### Screening crystals that contain boron for a given value of cohesive energy

The task is to find, among 10 crystals that contain boron, a crystal whose cohesive energy lies within 0.040 eV/atom of 4.479 eV/atom. Candidates are calculated one after the other with AFQMC in the unnamed code with VASP 6.6.1. The calculations start from structures that had been relaxed beforehand with r2SCAN.

The candidates are listed below together with their known mean atomic masses.

| candidate | structure | mean atomic mass (u) |
|---|---|---|
| BP | wurtzite | 20.9 |
| BP | zinc blende | 20.9 |
| B2AsP | Cm | 31.9 |
| BAs | wurtzite | 42.9 |
| AgSiBO4 | I-4 | 30.1 |
| B3Sb2P | Cmc2_1 | 51.2 |
| BAs | zinc blende | 42.9 |
| AgGeBO4 | I-4 | 36.5 |
| AlInBAs3 | Cm | 62.9 |
| LiBS2 | I-42d | 20.5 |

Since earlier results for crystals that contain boron show that those with a higher mean atomic mass mostly have a lower cohesive energy, the mean atomic mass of each candidate offered a guide to where its cohesive energy would lie.

The search starts with BAs (zinc blende), which gives a cohesive energy of 4.627 eV/atom. With the value too high, a candidate with a higher mean atomic mass follows. B3Sb2P, whose mean atomic mass is 51.2 u, gives 4.468 eV/atom. This is the crystal sought, since its result meets the target of 4.479 eV/atom.